The aim is the thickness of a hydrogen-capped film with (110) faces that brings the ionisation energy of C (diamond) to 3.87 eV within 0.04 eV. The calculations use PBE in GPAW. Calculations are available only at 3.8, 6.3, 8.8 and 11.4 Å.

The first run, at 8.8 Å, gives 3.13 eV. With the value too low and only one point available, the direction is unclear. A second run at 11.4 Å gives 3.05 eV.

The last step went the wrong way, so we try 6.3 Å on the other side. This gives 3.31 eV. We continue in the same direction to 3.8 Å, since the previous step did not go far enough. This gives 3.86 eV. This value falls within the tolerance, and no further runs are needed.